Target: a volume per atom of 8.30 Å³ for Al2O3 (R-3c), with a tolerance of 0.03 Å³. We vary the biaxial strain in the (0001) plane and calculate each case with PBEsol in VASP. Only -2, -1, 0, +1 and +2 % are possible settings for a run here.

We start at 0 % and get 8.56 Å³. So far the result is too high. The physics helps here: stretching a crystal usually gives it more volume. Following that, we run −2 % and obtain 8.31 Å³. That lands within the tolerance around the target 8.30 Å³, and we stop.